# Searching among films that contain niobium for a given work function

This section searches 10 films that contain niobium for a work function of 3.50 eV, with a tolerance of 0.04 eV. The work function is calculated for each candidate in turn, with PBE in GPAW 26.7.0.

Earlier calculations provide the mean nearest-neighbour distance for all candidates, shown in the table.

\begin{tabular}{lrrr}
\hline
candidate & crystal structure & film & mean nearest-neighbour distance (Å) \\
\hline
Hf2TaNbC4(010) & C2/m & 8.1 Å & 2.1758 \\
Nb3Ga2(100) & P4/mbm & 6.9 Å & 2.6402 \\
NbGe2(0001) & P6\_222 & 4.5 Å & 2.6414 \\
TaNbAsP(010) & Pc & 14.5 Å & 2.5299 \\
HfNbC2(11-20) & R-3m & 4.8 Å & 2.1976 \\
TiTaNbC3(010) & Imm2 & 4.4 Å & 2.1391 \\
NbWO4(100) & I-4m2 & 6.0 Å & 1.9592 \\
NbAsP(100) & C2/m & 8.0 Å & 2.5708 \\
NbMn2Al(110) & Heusler & 6.4 Å & 2.5780 \\
TaNbC2(110) & P4/mmm & 6.7 Å & 2.1640 \\
\hline
\end{tabular}

The choice is guided by a trend seen in earlier results for films that contain niobium: those with a larger mean nearest-neighbour distance mostly show a larger work function. The calculation for Hf2TaNbC4(010), the first candidate, gives 3.67 eV. To bring the value down, a crystal with a smaller mean nearest-neighbour distance is chosen: TiTaNbC3(010), at 2.1391 Å. It gives 3.45 eV. That is too low, so a crystal with a larger mean nearest-neighbour distance comes next: TaNbC2(110), whose mean nearest-neighbour distance is 2.1640 Å. It gives 3.49 eV. This crystal is the one that was looked for, so the search ends after three runs.